Using the unnamed code and HSE06, the gap between filled and empty levels is calculated for candidates from a set of 11 arsenic-doped crystals, one at a time, until a value within 0.08 eV of 1.60 eV is found.

Table: distance to the site's neighbours of each candidate, taken from earlier calculations.

```
candidate    crystal structure                      defect  mean distance to neighbours (Å)
Ca2NiN2                 I4/mmm  As-doped, cell of 30 atoms                            2.145
Cu2ZnSnS4                  I-4  As-doped, cell of 32 atoms                            2.501
In2GeTe                  I-42d  As-doped, cell of 32 atoms                            2.683
Ag2HgGeTe3S                 Cm  As-doped, cell of 32 atoms                            2.512
Sn3PbTe4                  Cmmm  As-doped, cell of 32 atoms                            2.972
WSi2                    P6_222  As-doped, cell of 27 atoms                            2.653
KBi2SbO6                    R3  As-doped, cell of 40 atoms                            1.869
Li2O                      Pnma  As-doped, cell of 48 atoms                            2.397
In2O3                     R-3c  As-doped, cell of 30 atoms                            2.168
Pt2Bi2O7                 Fd-3m  As-doped, cell of 44 atoms                            2.486
Ga4CdSb4Se                 R3m  As-doped, cell of 40 atoms                            2.535
```

Earlier results for arsenic-doped crystals show that those with a larger distance to the site's neighbours mostly have a smaller gap between filled and empty levels. This guides the choice of candidates.

Candidate 1: As-doped Ca2NiN2. Calculated gap between filled and empty levels: 1.69 eV.

To lower the result, As-doped In2O3 is chosen, whose distance to the site's neighbours is larger (2.168 Å). Its value is 1.53 eV.

The value lies within the tolerance around the target of 1.60 eV, so this crystal is the one sought.